The target is a volume per atom of 32.34 Å³ for SiSn2Pb (Pmm2), within 0.02 Å³. To find the strain along [010] under uniaxial stress that gives it, runs with PET-OMAD-S in UPET 0.3.1 were made. For this search, the permitted settings are 0, +0.75, +1.5 and +2.25 % and no others.

A first run at 0 % results in 32.12 Å³. So far the value is too low. Since stretching a crystal usually gives it more volume, the next setting lies on the side that corrects this, and +1.5 % gives 32.31 Å³. Moving further in the same direction, to +2.25 %, yields 32.40 Å³. No setting reaches the target. The results for the neighbouring settings +1.5 % and +2.25 % lie on either side of 32.34 Å³, but neither is within the tolerance. Closest is +1.5 %, at 32.31 Å³. A straight line between the two results crosses 32.34 Å³ at about +1.75 %.